There are 9 point defects in crystals that contain bismuth to choose from. The aim is a defect formation energy of 1.37 eV, within 0.20 eV. Candidates are calculated one after the other with r2SCAN in VASP. Each candidate's outward shift of the neighbours is available from earlier calculations. These values appear in the table that follows.

```
candidate	crystal structure	defect	mean outward shift of neighbours (Å)
Bi2Sb2Te5S	–	Sb-on-Te antisite (site 1 of 5), sheet, cell of 20 atoms	-0.2
Ga6Bi5Sb	Pmm2	Ga vacancy (site 2 of 4), cell of 23 atoms	-0.3
ZrCoBi	half-Heusler	Zr-on-Co antisite, cell of 24 atoms	0.2
Al3GaBiAs3	R3m	Al vacancy (next to 1 As and 3 Bi), cell of 31 atoms	-0.3
BiSbS3	–	Sb-on-S antisite (next to 1 Bi and 2 Sb), sheet, cell of 20 atoms	0.0
Ca6SiBiN2	Fm-3m	Bi-on-Si antisite, cell of 40 atoms	0.1
BiVO4	I4_1/a	Bi vacancy, cell of 23 atoms	0.2
PtBiTe	P2_13	Bi-on-Pt antisite, cell of 24 atoms	0.2
BiFeO3	R3c	Fe vacancy, cell of 29 atoms	0.2
```

The choice is guided by a trend. For point defects in crystals that contain bismuth, those with a larger outward shift of the neighbours mostly show a higher defect formation energy. The search starts with the Al vacancy in Al3GaBiAs3, which gives 1.12 eV. This is too low. The next candidate should have a larger outward shift of the neighbours. We take the Sb-on-Te antisite in Bi2Sb2Te5S, with an outward shift of the neighbours of -0.2 Å. It gives 1.11 eV. Contrary to the guide, the Sb-on-Te antisite in Bi2Sb2Te5S took us further from the target. Evidently the outward shift of the neighbours does not decide everything. We go on. Since we are below the target, we move to a larger outward shift of the neighbours. The candidate is the Sb-on-S antisite in BiSbS3 (0.0 Å), and it gives 1.41 eV. The search is complete after three runs. This is the crystal sought.